Among 11 crystals that contain oxygen, the search looks for a refractive index of 2.470, allowing 0.040. Each candidate is calculated separately with PBEsol in the unnamed plane-wave code.

Each candidate has a band gap from earlier calculations. These are listed below.

\begin{tabular}{lrr}
\hline
candidate & structure & band gap (eV) \\
\hline
Ba2TaAlO6 & Fm-3m & 3.7 \\
BeO & P4\_2/mnm & 7.1 \\
CsAsH2O4 & P2\_1/m & 4.1 \\
La4C4S3O & Cm & 1.8 \\
PbTiO3 & P4mm & 1.7 \\
YCuO2 & R-3m & 2.6 \\
LaNbO4 & C2/m & 3.2 \\
SrSiO3 & cubic perovskite & 3.0 \\
CsPH2O4 & P2\_1/m & 5.3 \\
Ca2TaAlO6 & Fm-3m & 3.6 \\
Ba2GeO4 & I4/mmm & 2.5 \\
\hline
\end{tabular}

The search is guided by earlier results for crystals that contain oxygen, in which a larger band gap mostly came with a lower refractive index.

The search starts with CsPH2O4, which gives 1.566. The result falls short of the target. Next comes PbTiO3, whose band gap is smaller at 1.7 eV. Result: 2.644. By a linear estimate, the target corresponds to a band gap of about 2.3 eV. Among the remaining crystals, Ba2GeO4 at 2.5 eV is closest. It gives 2.137. A straight line through the two latest results gives a band gap of about 2.0 eV. La4C4S3O comes nearest with 1.8 eV, and its result is 2.491. This crystal is the one sought, and the search stops after four runs.